## Finding the strain along [010] under uniaxial stress that gives Ti4CN3 (Cmmm) a target volume per atom

For Ti4CN3 (Cmmm), the strain along [010] under uniaxial stress is changed until the volume per atom comes to 9.52 Å³, within 0.01 Å³. Method: PBEsol. Program: VASP. Runs are available only at -1.6, -0.8, 0, +0.8 and +1.6 %.

The first run is at 0 %. It gives 9.45 Å³. So far the value is too low. The search moves to +1.6 % because stretching a crystal usually gives it more volume. Result: 9.55 Å³. A linear estimate from the last two runs puts the target at about +1.12 %. The next run is at +0.8 %, the nearest setting. Result: 9.50 Å³. Result: no setting found. The target, 9.52 Å³, sits between the values for the neighbouring settings +0.8 % and +1.6 %. +0.8 % is nearest with 9.50 Å³. A linear estimate places 9.52 Å³ at about +1.12 %.